The question is which biaxial strain in the (001) plane gives Hf3CoNiSi3 (Amm2) a density of 9.91 g/cm³, with a tolerance of 0.02 g/cm³. PBE calculations in VASP 6.6.1 settle it. Runs are restricted to -1.6, -0.8, 0, +0.8 and +1.6 %, and the search is confined to these settings.

The first run, at 0 %, gives 10.03 g/cm³.

It is known that stretching a crystal usually lowers its density. Because the current value is too high, the next run used +0.8 % and obtained 9.96 g/cm³.

Drawing a straight line through the last two results puts the target near +1.37 %. The run at +1.6 %, the nearest setting, gives 9.90 g/cm³.

Since the result is within the tolerance, the search ends.

All runs are collected in the following table in the order they were carried out.

<table>
<tr><th>strain (%)</th><th>density (g/cm³)</th></tr>
<tr><td>0</td><td>10.03</td></tr>
<tr><td>0.8</td><td>9.96</td></tr>
<tr><td>1.6</td><td>9.90</td></tr>
</table>